This section follows a search for the pressure that brings the mean nearest-neighbour distance of MgZnSnO4 (Imma) to 2.008 Å, with a tolerance of 0.001 Å, based on PBEsol runs in VASP. Runs are available at 0, 1.5, 3 and 6 GPa and at no other settings, which means the setting in question can only be one of these.

Starting at 0 GPa, the calculation gives 2.023 Å.

It is known that pressure usually brings the atoms closer together. With the current value too high, this pointed the search toward 1.5 GPa, and the run there gave 2.016 Å.

From a straight line through the last two runs, the target should be reached at about 3.2 GPa. The next run is therefore made at 3 GPa, the nearest setting available, and gives 2.008 Å.

This satisfies the tolerance, and the search is complete.